Goal of this search: a strain normal to the plane of 1.237 % for NbCr2Si6 (C222), with a tolerance of 0.100 %. The setting varied is biaxial strain in the (001) plane. Calculations use PET-MAD-S 1.6 in UPET 0.3.1. Each run must use one of the listed settings. These are -2, -1, +1 and +2 %.

We start at -1 %. The result is 0.581 %. Here the result is too low. It is known that a crystal that is stretched in a plane usually gets thinner across it. Following this, we try -2 %. It yields 1.190 %. Close enough. The target of 1.237 % is reached, and the search ends after two runs.